My aim in this section is to find the strain along [100] under uniaxial stress at which Si3Ge5Sn2 (C2) attains a mean nearest-neighbour distance of 2.462 Å, to within 0.001 Å. The calculations were done with PET-OMat-S, using UPET. The available data are limited to the settings -3, -2, -1 and 0 %.

The first run, at 0 %, gives 2.476 Å. The value so far is too high. Since stretching a crystal usually moves its atoms apart, I move to -1 %, which gives 2.471 Å. The straight line through the previous two results meets the target near -2.8 %. I chose -3 % as the closest setting and obtained 2.462 Å. That is close enough to 2.462 Å, and the search is complete.